# Setting the mean nearest-neighbour distance of SiC (P6_3mc) by varying the shear strain between [0001] and [1-100]

The aim here is to find the shear strain between [0001] and [1-100] at which the mean nearest-neighbour distance of SiC (P6_3mc) comes to 1.888 Å, within 0.001 Å. Each step is a PET-OMat-S calculation run in UPET. Calculations are available only at 0, +1.5, +3 and +4.5 %, so the answer has to be one of these settings.

A first calculation at +4.5 % yields 1.884 Å.

Starting from the end of the range gave a value that was too low. That leaves settings on one side only. With +3 % the result is 1.887 Å.

This is within the tolerance, so the search ends here.